### A target formation energy among crystals that contain rhenium

Calculations with r2SCAN in the unnamed code are made, candidate by candidate, to find which of 10 crystals that contain rhenium reaches a formation energy of -1.5161 eV/atom within 0.0500 eV/atom.

For every candidate, the mean atomic mass is available in advance, as listed here.

```
candidate   structure  mean atomic mass (u)
LiAuRe2O8         I-4                 58.69
Zr2Ta2ReW        C2/m                152.40
TaRe2       CdI2 type                184.46
Re2C         P6_3/mmc                128.14
ScTa2NbRe2         Cm                145.36
Re3WTe4S4         R3m                115.09
Zr3TiRe8         P3m1                150.93
AgAuRe2O8         I-4                 67.10
ReW6Mo           P2/m                173.15
Ga2Re        P6_3/mmc                108.55
```

Among crystals that contain rhenium, a higher mean atomic mass has mostly gone with a higher formation energy in earlier results. The choice of candidate is guided by this.

1. The first candidate is ScTa2NbRe2, with a calculated formation energy of -0.2063 eV/atom.
2. A lower mean atomic mass is sought because the last value is too high. The candidate LiAuRe2O8 (58.69 u) is taken and gives -1.5107 eV/atom.

This is the crystal that was looked for. The search is concluded after two runs.